Looking through crystals of space group R3m for a crystal with a given mean nearest-neighbour distance

This search asks which of 10 crystals of space group R3m reaches a mean nearest-neighbour distance of 2.358 Å, within 0.020 Å. The mean nearest-neighbour distance is computed for a single candidate at each step, with PET-OMat-S+D3(BJ) in UPET. The table below gives the known mean atomic mass of each candidate.

| candidate | mean atomic mass (u) |
|---|---|
| BiSb3Te4Se2 | 124 |
| GaSbTe2S | 96 |
| Ga2SeS | 63 |
| MgZnCd3Te5 | 106 |
| Al3Ga2SbAs4 | 64 |
| Tl8Te2SeC4S | 128 |
| AlGa4P5 | 46 |
| Hg5TeSe2S2 | 135 |
| Bi2Te3 | 160 |
| YInSe2S | 79 |

Among crystals of space group R3m, a higher mean atomic mass has mostly gone with a larger mean nearest-neighbour distance in earlier results, which helps us decide what to try. For YInSe2S, the first candidate, we obtain 2.709 Å. Since the result is above the target, we pick a crystal with a lower mean atomic mass, namely AlGa4P5 (46 u). It gives 2.357 Å. That meets the target of 2.358 Å, and this crystal is the one we were after.